Using SevenNet 0.13.0 with SevenNet-l3i5, candidates from 14 crystals of four elements are calculated one by one until one has a mean nearest-neighbour distance of 2.217 Å within 0.030 Å. The table below lists the mean atomic mass of each candidate, which is already known.

```
candidate    structure  mean atomic mass (u)
Rb2ZnNiCl6       P-3m1                  50.8
La2ScInO6        Fm-3m                  53.4
Mg2TiSn3O10         Cm                  38.3
AlGa2InS6           R3                  47.4
W2MoSi3Ge3          Cm                  85.1
Li2AlGaO4       C222_1                  21.8
Si2GeSnO8           P1                  31.3
NaIn3P2Te2       P-4m2                  85.6
Pd3PtGe2Sn2         Pm                 112.1
HfTiSi2O8         Imm2                  34.2
Na2Sb2S3O3          R3                  43.4
ZnAl6SnN8           Pm                  28.6
Sr2NbRuO6         C2/m                  46.5
In3AgAs2Se2      P-4m2                  95.0
```

Among crystals of four elements, earlier results show that a higher mean atomic mass mostly goes with a larger mean nearest-neighbour distance, and the choice follows this.

First up: Li2AlGaO4, with a mean nearest-neighbour distance of 1.837 Å.

With the value too low, Rb2ZnNiCl6 is tried next for its higher mean atomic mass of 50.8 u. Result: 2.652 Å.

Drawing a straight line through the last two points suggests a mean atomic mass of roughly 35.3 u, so HfTiSi2O8 (34.2 u) is next. It gives 1.810 Å.

Linear estimate: a mean atomic mass near 42.2 u. The closest remaining candidate is Na2Sb2S3O3 at 43.4 u, which yields 2.224 Å.

That matches the target of 2.217 Å, so this is the crystal the search was looking for. Total: four runs.